Which biaxial strain in the (0001) plane brings the density of MgZnO2 (R-3m) to 5.16 g/cm³, within 0.01 g/cm³, was established by successive PBE calculations with Quantum ESPRESSO. Calculations are available only at -1.5, -0.75, 0, +0.75 and +1.5 %, so the search is confined to these settings.

At 0 %, the initial run yields 5.11 g/cm³.

It is known that stretching a crystal usually lowers its density. As the result so far was too low, the search continued with −0.75 %, yielding 5.16 g/cm³.

This is close enough to the target of 5.16 g/cm³, and the search ended after two runs.